Locating a crystal with a set Debye temperature among crystals of three elements

Among 11 crystals of three elements, one with a Debye temperature of 492.23 K (tolerance 20.00 K) is sought. Candidates are calculated one by one using PBEsol in Quantum ESPRESSO 7.5.

Values of mean atomic mass, available for all candidates, are given in the following table.

| candidate | structure | mean atomic mass (u) |
|---|---|---|
| Al4PN3 | P-43m | 22.6 |
| LiTaSe2 | P6_3/mmc | 86.5 |
| Cs2PtH6 | Fm-3m | 51.9 |
| ZrSiSe | P4/nmm | 66.1 |
| TiSi3C4 | P-43m | 22.5 |
| Al2InNi3 | P-3m1 | 57.5 |
| RuWO4 | Cmmm | 58.2 |
| K4BrF3 | Pm-3m | 36.7 |
| AlCuIr2 | P4/mmm | 118.7 |
| Co3PbN | Pm-3m | 79.6 |
| Y3TiN4 | Pm-3m | 46.3 |

Among crystals of three elements, a higher mean atomic mass has mostly gone with a lower Debye temperature in earlier results, and the search uses this to choose the next candidate.

Run 1: Y3TiN4, 686.81 K. The value exceeds the target. Next is Co3PbN, which has a higher mean atomic mass (79.6 u). Result: 372.77 K. Fitting a straight line to the last two results gives a mean atomic mass near 66.9 u. ZrSiSe, with 66.1 u, is closest among those left and returns 460.34 K. Linear estimate from the last two points: mean atomic mass about 61.2 u. The closest remaining candidate is RuWO4, at 58.2 u, which yields 539.64 K. Search stopped. Judging by the results and the rule that guided the search, the mean atomic mass of the wanted crystal should lie between 58.2 u and 66.1 u. None of the candidates left untried has a mean atomic mass in that range. The closest result came from ZrSiSe, at 460.34 K. In total, four runs were made.